# Finding the pressure that gives MgCo4Ge (P-6m2) a chosen mean nearest-neighbour distance

Using PBE in VASP, we vary the pressure for MgCo4Ge (P-6m2) until its mean nearest-neighbour distance comes to 2.34 Å, within 0.01 Å. The set of possible settings is limited to 0, 5, 10 and 15 GPa.

At 0 GPa, the first result is 2.40 Å. So far the result is too high, and pressure usually brings the atoms closer together. That points to 10 GPa as the next setting. It gives 2.36 Å.

A straight line through the last two runs reaches the target at about 15.0 GPa. The nearest available setting is 15 GPa, which gives 2.34 Å. That is close enough to the target of 2.34 Å, and the search stops.